## Searching crystals of space group R3m for a given effective hole mass

Here the question is which of 11 crystals of space group R3m has an effective hole mass of 0.283 mₑ, within 0.010 mₑ. To answer it, I calculate the effective hole mass with PBE+D3 in Quantum ESPRESSO, one crystal at a time. The crystal structures used here had already been relaxed with PBEsol. The table shows the band gap of the candidates, taken from earlier calculations.

<table>
<tr><th>candidate</th><th>band gap (eV)</th></tr>
<tr><td>Zn3Cd2Se2S3</td><td>0.85</td></tr>
<tr><td>GaAlP2</td><td>1.59</td></tr>
<tr><td>Cd5SeS4</td><td>0.75</td></tr>
<tr><td>Al3In4As4P3</td><td>0.50</td></tr>
<tr><td>AlInP2</td><td>1.39</td></tr>
<tr><td>AlBP2</td><td>0.47</td></tr>
<tr><td>Al2GaIn2N5</td><td>0.76</td></tr>
<tr><td>Zn3Be2Se2S3</td><td>2.11</td></tr>
<tr><td>Al2AsP</td><td>1.38</td></tr>
<tr><td>NaAgBrCl</td><td>2.27</td></tr>
<tr><td>SiC</td><td>1.97</td></tr>
</table>

For crystals of space group R3m, earlier results suggest that the effective hole mass is mostly larger where the band gap is larger. I let this guide the search.

1. My first calculation is for SiC, and it gives 0.618 mₑ.
2. To bring the value down, I go to a crystal with a smaller band gap: Al2AsP (1.38 eV). It gives 0.285 mₑ.

This candidate is the one I wanted, found after two runs.